Goal: an electron affinity of 4.12 eV, within 0.05 eV, among 11 films that contain cadmium. One candidate per run, calculated with AM05 in SIESTA. The following band gaps come from earlier calculations on the candidates.

```
candidate            crystal structure                    film  band gap (eV)
Cd2Si2SbP3(11-20)                    –  8 Å, Sb at the surface          0.404
ZnCd2SeS2(11-20)                  P3m1                   4.1 Å          2.497
Cd2Si2AsP3(11-20)                    –  8 Å, As at the surface          0.479
Cd3Hg3Te2Se4(11-20)                  –  7 Å, Se at the surface          0.975
CdHgTeSe(11-20)                    R3m                   8.9 Å          1.068
MgCd2HgSe4(010)                     Cm                   4.3 Å          2.168
HgCdTe2(11-20)                    P3m1                   9.2 Å          1.465
Cd3TeSeS(010)                       Cm                   8.7 Å          1.676
Cd3Hg3Te2S4(11-20)                   –   7 Å, S at the surface          0.753
Cd2SeS(11-20)                     P3m1                   8.4 Å          1.907
Zn3Cd2S5(11-20)                    R3m                   3.9 Å          2.910
```

Within films that contain cadmium, candidates with a larger band gap have mostly shown a smaller electron affinity in earlier results, which directs the selection.

Cd3TeSeS(010) comes first and gives 3.99 eV. This is too low, so the next candidate has a smaller band gap: HgCdTe2(11-20), with 1.465 eV. It gives 3.68 eV. The step to HgCdTe2(11-20) led away from the target, which shows that band gap is only a rough guide. The search proceeds. Since the value is too low, the next candidate is Cd3Hg3Te2S4(11-20), whose band gap is smaller (0.753 eV). Result: 4.76 eV. From a straight line through the last two runs, the target lies near a band gap of 1.175 eV. CdHgTeSe(11-20) (1.068 eV) is nearest among the rest and gives 4.17 eV. The search stops here, since this crystal matches 4.12 eV.